Screening elemental crystals for a target longitudinal speed of sound

Using PET-OMat-S in UPET, I calculate the longitudinal speed of sound of 10 elemental crystals one at a time until one reaches 1.88 km/s within 0.20 km/s. The mean nearest-neighbour distance of each candidate is known from earlier calculations and is listed below.

| candidate | mean nearest-neighbour distance (Å) |
|---|---|
| Mg (P6_3/mmc) | 3.177 |
| Si (Ia-3) | 2.342 |
| Ti (hcp) | 2.879 |
| Te (P3_121) | 2.886 |
| C (P4_32_12) | 1.570 |
| Tl (hcp) | 3.484 |
| Ru (fcc) | 2.694 |
| Au (P6_3/mmc) | 2.919 |
| Cr (bcc) | 2.468 |
| Se (P3_121) | 2.403 |

The choice follows what earlier results show for elemental crystals, namely that the longitudinal speed of sound tends to fall as the mean nearest-neighbour distance rises.

I start with Cr, which gives 6.96 km/s. The result is above the target. Next is Au, with a larger mean nearest-neighbour distance of 2.919 Å, which gives 2.82 km/s. Above the target. A crystal with a larger mean nearest-neighbour distance comes next, Mg with 3.177 Å, giving 5.39 km/s. The rule of thumb fails for Mg: its result is further from the target. So the mean nearest-neighbour distance does not settle it, and I keep searching. Since the value is too high, the next candidate should have a larger mean nearest-neighbour distance. We take Tl (3.484 Å) and find 1.71 km/s. That matches the target of 1.88 km/s within the tolerance, and I stop after four runs.